We sought the pressure at which the change in volume per atom of CaO (rock salt) reaches -4.645 %, within 0.500 %. The change in volume per atom was calculated with PBEsol in VASP 6.6.1. Only 4, 8, 12 and 16 GPa are available as settings for the runs.

The run at 12 GPa gives -8.221 %. This is too low. To find the direction, we made a second run at 4 GPa, which gives -3.168 %. A straight line through the last two runs points to about 6.3 GPa. The run at 8 GPa, the nearest setting, gives -5.861 %. 4 GPa and 8 GPa are adjacent settings, and the target of -4.645 % falls between their results. Neither result lies within the tolerance. The search therefore ends without a match. The nearest result is -5.861 %, from 8 GPa. By linear interpolation, the target would be reached near 6.2 GPa.